The question was which of 16 crystals of four elements has a volume per atom of 12.94 Å³, within 0.80 Å³. The volume per atom was calculated with PBEsol in GPAW 26.7.0, for one candidate at a time.

The mean atomic mass is already known for every candidate and is listed below:

| candidate | mean atomic mass (u) |
|---|---|
| BeCd2Te2S (I-4m2) | 86.8 |
| Sr2HfTiO6 (Pmm2) | 49.8 |
| Sr2LaBiO6 (P4/mmm) | 61.9 |
| SrZrFe2O6 (Imm2) | 38.7 |
| LuAlGa2O6 (R3) | 43.7 |
| Sr2TaBiO6 (P4/mmm) | 66.1 |
| TiAgRhRu (F-43m) | 89.9 |
| MgZnSn2O4 (Cmmm) | 48.9 |
| Li2AlGa2Sn (Cm) | 49.8 |
| In4SbAs2P (Pm) | 95.2 |
| Zn3Cd2HgS6 (P3m1) | 67.8 |
| YScAl2O6 (P-3m1) | 28.4 |
| CaHfAl2O6 (P4/mmm) | 36.9 |
| TaGeSnC (Pmm2) | 96.1 |
| K2ZnPbAs2 (P-6m2) | 83.4 |
| Cs2CuSbBr6 (P4/mmm) | 93.1 |

Earlier results for crystals of four elements show that those with a higher mean atomic mass mostly have a larger volume per atom, and this was used to guide the choice of candidates. The first candidate taken was Li2AlGa2Sn, and its volume per atom came out as 19.23 Å³. To bring the result down, YScAl2O6 was taken next, as its mean atomic mass of 28.4 u is lower. It gave 11.01 Å³. A linear estimate from the last two results places the target at a mean atomic mass of about 33.4 u. The nearest remaining candidate is CaHfAl2O6, at 36.9 u, which gave 9.75 Å³. For CaHfAl2O6, the result went the wrong way, which shows that the mean atomic mass does not decide everything. The search was continued from there. To bring the result up, MgZnSn2O4 was taken next, as its mean atomic mass of 48.9 u is higher. It gave 13.50 Å³. With this value the target of 12.94 Å³ is reached within the tolerance, and this crystal was taken as the answer after four runs.